This search goes through 10 crystals that contain copper to find one with a density of 14.333 g/cm³ within 0.400 g/cm³. The calculations use PBEsol in GPAW, one crystal at a time.

Known values of the mean atomic mass for the candidates are collected in this table.

| candidate | mean atomic mass (u) |
|---|---|
| Cu3AgO2 (Cmce) | 55.1 |
| Al2CuAgTe4 (I-4) | 92.0 |
| CuSn4 (Ccce) | 107.7 |
| Cu5Pt (P-3m1) | 85.5 |
| CuSiAsS (R3m) | 49.7 |
| Ti2AlCu (Pmmm) | 46.6 |
| Ta2CuRu (I4/mmm) | 131.6 |
| CuPt3 (P4/mmm) | 162.2 |
| NiCuAgSn (Pmm2) | 87.2 |
| Cs3CuGe4 (Pmmn) | 94.1 |

Since earlier results for crystals that contain copper show that a higher mean atomic mass mostly goes with a higher density, the mean atomic mass serves as a guide in this search.

1. We start with Cs3CuGe4, which gives 4.581 g/cm³.
2. To bring the value up, we go to a higher mean atomic mass. The candidate CuPt3, at 162.2 u, gives 18.979 g/cm³.
3. From a linear estimate through the last two results, the target lies near a mean atomic mass of 140.2 u. The closest remaining candidate is Ta2CuRu, at 131.6 u, which gives 14.566 g/cm³.

It matches the target of 14.333 g/cm³ within the tolerance, and the search stops after three runs.